Which of 9 crystals that contain oxygen has a band gap of 4.50 eV, within 0.20 eV? We calculate the band gap with SCAN+rVV10 in VASP, one candidate at a time. A relaxation with PBEsol precedes these calculations and fixes the crystal structures.

Before any calculation, we have the mean atomic mass of every candidate, as follows.

<table>
<tr><th>candidate</th><th>mean atomic mass (u)</th></tr>
<tr><td>Ag6TeO6 (R-3)</td><td>67.0</td></tr>
<tr><td>GdYSc2O6 (Pmn2_1)</td><td>43.2</td></tr>
<tr><td>Sr3Cu2PbO6 (P-1)</td><td>57.8</td></tr>
<tr><td>GdY3Sc4O12 (Pm)</td><td>39.8</td></tr>
<tr><td>GdScO3 (Pnma)</td><td>50.0</td></tr>
<tr><td>Sr3Cu2PbO6 (C2)</td><td>57.8</td></tr>
<tr><td>YScO3 (Pnma)</td><td>36.4</td></tr>
<tr><td>Ba2SrRuO6 (R-3)</td><td>55.9</td></tr>
<tr><td>NiWO4 (P2/c)</td><td>51.1</td></tr>
</table>

The choice of the next candidate follows a trend seen in earlier results for crystals that contain oxygen: a higher mean atomic mass mostly comes with a smaller band gap.

We take YScO3 first and obtain a band gap of 5.12 eV. The value lies above the target. We therefore choose GdY3Sc4O12, with a higher mean atomic mass of 39.8 u, and obtain 4.79 eV. The last two results, joined by a straight line, point to a mean atomic mass of about 42.8 u. Of the candidates left, GdYSc2O6 (43.2 u) comes closest, and its calculation returns 4.66 eV. This crystal matches the target 4.50 eV and ends the search after three runs.